A search over the biaxial strain in its plane for the work function of NbTeSe (single layer)

The target is a work function of 4.774 eV for NbTeSe (single layer), with a tolerance of 0.006 eV, and the setting to be varied is the biaxial strain in its plane. The calculations are done with PBE in CP2K. The crystal structures were not relaxed with the method used for the properties but, in a preceding step, with PBEsol. Runs can be carried out only at -2, -1, 0, +1 and +2 %, so the answer has to be found among these settings.

Starting at -1 %, the calculation returns 4.785 eV. This is too high, and a single run does not show which way the setting should move, so a second run is made at +1 %. It gives 4.878 eV. The direction of the last step was wrong, and so the next setting is taken on the other side. At -2 %, the calculation gives 4.754 eV. The target of 4.774 eV lies between the results for -2 % and -1 %, which are neighbouring settings, yet neither result falls within the tolerance. The closest is -1 %, with 4.785 eV. A straight line between the two results reaches the target at about -1.4 %.